The task is to find the biaxial strain in the (0001) plane for which the Fermi velocity of ZrVCN (P3m1) equals 2.27 ×10⁵ m/s, allowing 0.01 ×10⁵ m/s. Runs are done with PBEsol in SIESTA 5.4.2. The available settings are 0, +0.5, +1 and +1.5 %. No runs are possible between or beyond them.

The first calculation, at 0 %, comes out at 2.33 ×10⁵ m/s.

An end setting was used first and its value is too high. Only one side is left to search, and +0.5 % comes next, with 2.29 ×10⁵ m/s.

The change was in the right direction but too small. Continued to +1 %, which gives 2.26 ×10⁵ m/s.

The run at +1 %, with 2.26 ×10⁵ m/s, is close enough to 2.27 ×10⁵ m/s. Total: three runs.